## Finding the strain along [1-100] under uniaxial stress that gives In4Se3S (P3m1) the wanted uniaxial stress

So here's the problem: for In4Se3S (P3m1), what strain along [1-100] under uniaxial stress gives a uniaxial stress of -0.3 GPa, to within 0.1 GPa? We'll work it out with MACE-MPA-0+D3(BJ) calculations in MACE. The set of possible runs is limited to -1, -0.5, +0.5 and +1 %.

We start at +0.5 % and get 0.3 GPa.

The current value is too high. It is known that more stretching needs more tensile stress. Following that, the next setting is -0.5 %, with a result of -0.3 GPa. This is close enough to the target of -0.3 GPa, and we can stop.